This search covers 12 crystals that contain barium. The goal is a mean nearest-neighbour distance of 2.786 Å within 0.050 Å, and we calculate candidates one at a time using r2SCAN+D4 in VASP 6.6.1. The table below lists the mean atomic mass of each candidate, which is already known.

<table>
<tr><th>candidate</th><th>structure</th><th>mean atomic mass (u)</th></tr>
<tr><td>BaMgO2</td><td>P4/mmm</td><td>48.4</td></tr>
<tr><td>BaMg3O4</td><td>Pm-3m</td><td>34.3</td></tr>
<tr><td>BaLiLaTeO6</td><td>F-43m</td><td>50.7</td></tr>
<tr><td>BaLaAgTeO6</td><td>F-43m</td><td>60.8</td></tr>
<tr><td>BaAlAuH6</td><td>F-43m</td><td>40.8</td></tr>
<tr><td>BaSe</td><td>rock salt</td><td>108.2</td></tr>
<tr><td>BaAlCuH6</td><td>F-43m</td><td>26.0</td></tr>
<tr><td>BaZnSi</td><td>P6_3/mmc</td><td>76.9</td></tr>
<tr><td>BaO2</td><td>I4/mmm</td><td>56.4</td></tr>
<tr><td>BaO</td><td>rock salt</td><td>76.7</td></tr>
<tr><td>BaNaLaTeO6</td><td>F-43m</td><td>52.3</td></tr>
<tr><td>BaIn4</td><td>I4/mmm</td><td>119.3</td></tr>
</table>

Earlier results for crystals that contain barium show that those with a higher mean atomic mass mostly have a larger mean nearest-neighbour distance, which helps choose where to look next.

1. To start, we calculate BaO2 and get 1.884 Å.
2. Below the target. BaSe has a higher mean atomic mass, 108.2 u, and gives 3.313 Å.
3. The value lies above the target, and BaO, whose mean atomic mass of 76.7 u is lower, is tried next. The result is 2.764 Å.

This crystal meets the requirement, which finishes the search after three runs.